For Nb2CN (R-3m), the share of Nb replaced by Ti is sought at which the lattice parameter a equals 3.135 Å, with a tolerance of 0.002 Å. The values are obtained from calculations with PET-MAD-S 1.6 in UPET 0.3.1. Only the settings 0, 7.14, 12.5 and 25 % are accessible to calculation.

An initial calculation at 0 % yields 3.155 Å. Because the initial run employed an extreme setting and its result exceeded the target, the search can continue in one direction only. The setting 7.14 % is taken next and yields 3.144 Å. The last two runs, joined by a straight line, indicate the target at roughly 13.0 %. The closest setting that can be used is 12.5 %, where the result is 3.135 Å. This value lies within the tolerance, and the search concludes.